Among 14 crystals of three elements, one was sought with an elastic constant C44 of 116.42 GPa, within 2.00 GPa. The r2SCAN+D3(BJ) calculations, run in the unnamed code, took one candidate at a time. Below are the candidates together with their volume per atom, as found in earlier calculations.

| candidate | structure | volume per atom (Å³) |
|---|---|---|
| NbTeSe | P-3m1 | 24.453 |
| InAgSe2 | I-42d | 27.605 |
| SnSeS | P3m1 | 24.623 |
| Ga2SeS | P-6m2 | 23.030 |
| YInO3 | R32 | 13.599 |
| Ga2TeSe | R3m | 27.364 |
| MoTeSe | P-6m2 | 22.812 |
| NbMoS4 | P-6m2 | 18.649 |
| Zn3TeS2 | I-4m2 | 21.979 |
| GaInN2 | R-3m | 10.868 |
| CdSnP2 | I-42d | 25.131 |
| Sc2Zr2O7 | Fd-3m | 11.960 |
| Al2TeSe | R3m | 27.988 |
| La2ReO5 | P4/n | 14.544 |

For crystals of three elements, earlier results suggested that a larger volume per atom usually meant a lower elastic constant C44, so the search followed that lead. The calculation for MoTeSe, the first candidate, gave 18.03 GPa. Since the value was below the target, GaInN2 was tried next, with a smaller volume per atom of 10.868 Å³. The result was 117.28 GPa. That was close enough to 116.42 GPa, so this crystal was the one the search had been looking for. It took two runs.